**Search among crystals that contain antimony for a given volume per atom**

Task: find which of 12 crystals that contain antimony has a volume per atom of 30.089 Å³, within 0.700 Å³. The volume per atom is calculated for one candidate at a time with GFN1-xTB in tblite.

Known mean atomic mass for all candidates:

```
candidate     structure  mean atomic mass (u)
In4SbAs3           Pmm2                100.73
Ga4SbAs3         P6_3mc                 78.18
Al2Ga2SbAsP2         Pm                 56.51
Ga7SbAs6            R3m                 75.67
In5SbAs3P            Cm                 95.16
Ga7SbAs5P           R3m                 72.53
Al5Ga2Sb2As5        R3m                 63.75
Ga4SbAs2P          P3m1                 72.68
B8SbN7             Fmm2                 19.14
Al4SbAsP2           R3m                 45.82
B7SbN6            I-4m2                 20.11
Ga6SbAs4P          P3m1                 72.56
```

Earlier results for crystals that contain antimony indicate that those with a higher mean atomic mass mostly have a larger volume per atom, and the search uses this.

1. Ga6SbAs4P comes first and gives 24.534 Å³.
2. The result lies below the target, so the search moves to a higher mean atomic mass. In5SbAs3P, at 95.16 u, gives 28.869 Å³.
3. Next, with a higher mean atomic mass: In4SbAs3 (100.73 u), giving 29.635 Å³.

With this crystal the target 30.089 Å³ is met, and the search ends after three runs.